Searching crystals that contain hafnium for a target bulk modulus

We have 8 crystals that contain hafnium and want one whose bulk modulus is 201.10 GPa, give or take 4.00 GPa. The bulk modulus is calculated with SevenNet-l3i5 in SevenNet, one candidate at a time. The table below collects the volume per atom of each candidate, taken from earlier calculations.

| candidate | structure | volume per atom (Å³) |
|---|---|---|
| HfTiC2 | P3m1 | 13.692 |
| ScZr2Hf2AlN2 | P3m1 | 16.841 |
| Zr3HfC4 | Pm-3m | 13.026 |
| ZrHf3C4 | Pm-3m | 12.722 |
| Hf2NbO6 | P-3m1 | 10.838 |
| Hf2Cr3CN4 | R-3m | 10.175 |
| HfWMo2N4 | P2/m | 10.537 |
| HfTi3TaN5 | R3m | 10.282 |

For crystals that contain hafnium, past results suggest that a lower bulk modulus usually comes with a larger volume per atom. We pick candidates with that in mind.

We began with ZrHf3C4, whose bulk modulus comes out at 236.80 GPa.

Too high. Going to a larger volume per atom, we tried HfTiC2 (13.692 Å³) and got 184.05 GPa.

Going by a linear estimate from the last two results, the target lies at a volume per atom of about 13.378 Å³. The best match left is Zr3HfC4 at 13.026 Å³, giving 228.73 GPa.

Here is where things stand: no remaining candidate has a volume per atom between 13.026 Å³ and 13.692 Å³, which is the window the results and the search rule point to. The nearest value we found was 184.05 GPa, for HfTiC2. That closes the search.